# GeSnO4 (P-3m1): band gap controlled by biaxial strain in the (0001) plane

We look for the biaxial strain in the (0001) plane that brings the band gap of GeSnO4 (P-3m1) to 1.635 eV, within 0.040 eV, using LDA calculations in CP2K. Before these calculations, each structure was relaxed with rVV10. The accessible settings are limited to -2, -1, 0, +1 and +2 %.

The first run, at 0 %, gives 1.191 eV.

The result falls short of the target. A second run, at −2 %, shows the direction and gives 1.637 eV.

The result is close enough to 1.635 eV, and the search is complete after two runs.

By interpolation, the setting for exactly 1.635 eV is about −1.99 %.